At which biaxial strain in the (100) plane does the mean nearest-neighbour distance of ZrS (P4/nmm) reach 2.6174 Å, within 0.0004 Å? Calculations with PBE in VASP answer this. Calculations are available only at -1, 0, +1 and +2 %.

The first run, at 0 %, gives 2.6204 Å. The last result was too high. In general, stretching a crystal usually moves its atoms apart. This led to −1 % as the next setting, with a result of 2.6172 Å. The result lies within the tolerance. No further runs were needed.